The mean nearest-neighbour distance of Re (hcp) depends on the share of Re replaced by Os. The aim is a value of 2.6875 Å, within 0.0030 Å. The runs use PBEsol in Quantum ESPRESSO. Calculations are available only at 0, 12.5, 50, 87.5 and 100 %.

Run 1 is at 87.5 % and gives 2.6683 Å.

This is below the target. A second point is needed to see the trend. At 50 % the value is 2.6857 Å. The target of 2.6875 Å is reached within the tolerance. The search ends after two runs.